**The volume per atom of crystals that contain arsenic and the search for a target value**

The task was to find which of 11 crystals that contain arsenic had a volume per atom of 22.24 Å³, within 0.80 Å³. The volume per atom was calculated with PBE in VASP for one candidate at a time. The following table lists the candidates with their mean atomic mass, which did not need to be calculated.

```
candidate	mean atomic mass (u)
HfGa2As2 (P6/mmm)	93.56
Sc2InSbAs2 (P6/mmm)	79.39
RbNaAs (P6_3/mmc)	61.13
CsAs2 (fluorite)	94.25
As2F (I4/mcm)	56.28
LiGe6As8 (Fm-3m)	69.47
KAs3 (Cu3Au type)	65.97
Nb2As3 (P-3m1)	82.12
B4Sb3As (Pmm2)	60.43
Ge2As (CdI2 type)	73.39
B4As3N (Pmm2)	35.25
```

For crystals that contain arsenic, earlier results had shown that a higher mean atomic mass mostly went with a larger volume per atom. The next candidate was chosen with this in mind.

The first calculation was for B4Sb3As, and the result was 17.25 Å³. To bring the value up, a candidate with a higher mean atomic mass was needed. The choice was LiGe6As8, at 69.47 u, and its result was 28.57 Å³. A linear estimate from the last two results placed the target at a mean atomic mass of about 64.41 u. The nearest candidate left was KAs3 (65.97 u), which gave 22.24 Å³. This crystal was therefore the one sought, found after three runs.